The aim here is to find the biaxial strain in the (001) plane at which CdTe (zinc blende) attains a volume per atom of 35.5 Å³, to within 0.1 Å³. The answer comes from calculations with r2SCAN, run in VASP. Within this study, a crystal can be computed at 0, +1.2, +2.4 and +3.6 % only.

A first calculation at +2.4 % yields 35.7 Å³. It is well established that stretching a crystal usually gives it more volume. As the current result was too high, the setting 0 % was the sensible next choice, and it returned 35.3 Å³.

A straight line through the last two runs reaches the target at about +1.2 %. The nearest available setting is +1.2 %, which gives 35.5 Å³. This meets the target within the tolerance, and three runs were needed in all.